## Selecting from crystals that contain carbon by Debye temperature

Task: among 13 crystals that contain carbon, find one whose Debye temperature is 792.10 K, within 20.00 K. The Debye temperature comes from PET-OMAD-S calculations in UPET, done one at a time. The table below gives the volume per atom of every candidate, taken from earlier calculations.

| candidate | structure | volume per atom (Å³) |
|---|---|---|
| WSiC2 | R3m | 11.498 |
| Ta2VMoC2 | P3m1 | 12.525 |
| MgTl2C2 | P-3m1 | 16.527 |
| Zr2Ta2SiC3 | R3m | 13.270 |
| Si7GeC8 | P3m1 | 10.540 |
| HfSiC2 | R3m | 13.043 |
| ZrTi2C3 | I4/mmm | 10.953 |
| Ti3CN2 | C2/m | 9.460 |
| ZrTaC2 | P-3m1 | 11.750 |
| WSiC2 | P6_3mc | 11.505 |
| Ta4Nb2AsPC4 | Cm | 13.962 |
| Si3Ge3SnC | P3m1 | 19.750 |
| CaAl2C2 | P-3m1 | 12.829 |

The search relies on a trend seen in earlier results for crystals that contain carbon. Those with a larger volume per atom mostly have a lower Debye temperature.

The first calculation, for ZrTaC2, gives 582.89 K.

That is too low, so the next candidate has a smaller volume per atom: Ti3CN2, with 9.460 Å³. It gives 910.79 K.

A linear estimate through the last two points gives a volume per atom of about 10.289 Å³. The nearest candidate still untried is Si7GeC8, at 10.540 Å³, and it gives 1028.27 K.

This is against the rule of thumb: Si7GeC8 lies further from the target. Other factors besides the volume per atom matter. The search continues. Since the value is too high, WSiC2 (P6_3mc) is chosen next for its larger volume per atom, 11.505 Å³. It gives 446.25 K.

A straight line through the last two results puts the target at a volume per atom of about 10.932 Å³. Of the remaining candidates, ZrTi2C3 comes nearest, with 10.953 Å³, and gives 783.14 K.

This crystal meets the target, which ends the search after five runs.